Effective electron mass as the selection criterion among crystals of three elements

This search looked for an effective electron mass of 0.082 mₑ, within 0.020 mₑ, among 12 crystals of three elements. The effective electron mass was computed candidate by candidate with PBEsol in GPAW. Structure relaxation had been done earlier with PBE+D3(BJ).

For reference, the candidates' minimum direct gaps from earlier calculations were as follows.

| candidate | minimum direct gap (eV) |
|---|---|
| Sn3SeS5 (P3m1) | 1.119 |
| ZnSnO3 (C2/m) | 1.475 |
| GaInSe2 (P-6m2) | 0.400 |
| Ga4TeSe3 (P3m1) | 0.358 |
| MoTeSe (R3m) | 1.379 |
| HfPtS4 (P2/m) | 0.829 |
| ZrPtS4 (P2/m) | 0.742 |
| PtSnS4 (P2/m) | 1.003 |
| AuBiCl4 (C2/m) | 1.012 |
| Bi2Te2S (R3m) | 0.522 |
| GaInS2 (P-6m2) | 0.943 |
| Mo2SeS3 (P3m1) | 1.316 |

The search drew on earlier results for crystals of three elements, in which a larger minimum direct gap mostly coincided with a larger effective electron mass.

Candidate 1, Bi2Te2S, gave an effective electron mass of 0.132 mₑ. The result lay above the target. The next candidate, GaInSe2, had a smaller minimum direct gap (0.400 eV) and gave 0.075 mₑ. This crystal met the target, so the search stopped here.